We have 17 crystals of three elements, and we want the one whose minimum direct gap comes to 5.080 eV, give or take 0.100 eV. Each candidate gets its own HSE06 calculation in VASP. Here is the mean nearest-neighbour distance for each candidate, known from earlier calculations:

```
candidate         structure  mean nearest-neighbour distance (Å)
SrNiO2                 Cmcm                                2.039
LiPbBr3    cubic perovskite                                3.199
ZrGeO3     cubic perovskite                                2.217
NaBeAs             P6_3/mmc                                2.510
Ca2MgO3               P-3m1                                2.289
Ba6GeO8               Fm-3m                                2.356
CaIn2O4              spinel                                2.202
LaAlS3                 R-3c                                2.483
LaTaO4               Cmc2_1                                2.020
MgCdSe2               P-4m2                                2.598
TlPbBr3    cubic perovskite                                3.202
Sr2PbO4              I4/mmm                                2.188
NbCu3Te4              I-42m                                2.605
BaNiO2                 Cmcm                                2.078
Mg5CdO6               P-6m2                                2.059
AlAgTe2               P-4m2                                2.685
LaAuO2                 Pnnm                                2.115
```

For crystals of three elements, earlier results suggest that a larger mean nearest-neighbour distance mostly goes with a smaller minimum direct gap. That tells us which candidate to try. Starting with MgCdSe2, the minimum direct gap is 2.461 eV. As the result falls short of the target, LaTaO4, with a smaller mean nearest-neighbour distance of 2.020 Å, is calculated next and gives 5.096 eV. That settles it: this is the crystal we were looking for, found after two runs.